**Dependence of the volume per atom of CaS (rock salt) on pressure**

Calculations with PBEsol in Quantum ESPRESSO are used to find the pressure that gives CaS (rock salt) a volume per atom of 21.799 Å³, with a tolerance of 0.030 Å³. Runs are available at 0, 0.5, 1 and 1.5 GPa and at no intermediate or further settings.

The first calculation is done at 0 GPa and gives 22.326 Å³. It is known that pressure lowers the volume per atom. With the current value too high, this points to 0.5 GPa as the next setting. The run gave 22.148 Å³. Drawing a straight line through the last two points puts the target near 1.48 GPa. The run at 1.5 GPa, the nearest available setting, gives 21.812 Å³. The result is within the tolerance, which ends the search. In total, three runs were needed.